The search covers 16 crystals that contain titanium. Target: a transverse speed of sound of 3.30 km/s, within 0.10 km/s. Each candidate is calculated in turn, with PET-OMat-S in UPET 0.3.1. Earlier calculations supply the mean nearest-neighbour distance for each candidate. The table below gives them.

```
candidate,structure,mean nearest-neighbour distance (Å)
TiTaW2,Cmm2,2.75
Sr2TiNbO6,P4/mmm,2.15
SmTi2AlN,P4/mmm,2.35
TiTa2Nb2WN6,P-6,2.07
HfTi2TaN4,P2/m,2.17
Ti2Al12WMo,P4/mmm,2.70
TiAl2Co,R-3m,2.57
TiVSi2,Immm,2.54
Ti3CN2,C2/m,2.13
TiTaCo12W2,Amm2,2.52
Ti3Al2Mo3C4,P3m1,2.22
TiNbN2,P-6m2,2.19
SrTiGa4,P6/mmm,2.69
ZrTi2NbN4,P4/mmm,2.17
Li4ZrTi3,I4mm,2.86
TiFePdSi2,I-4m2,2.42
```

Earlier results for crystals that contain titanium show a trend. Those with a larger mean nearest-neighbour distance mostly have a lower transverse speed of sound. This guides the choice.

First up: SrTiGa4, with a calculated transverse speed of sound of 2.42 km/s. The value lies below the target. A candidate with a smaller mean nearest-neighbour distance is needed. TiTaCo12W2, at 2.52 Å, gives 3.31 km/s. This is the crystal that was looked for. The search took two runs.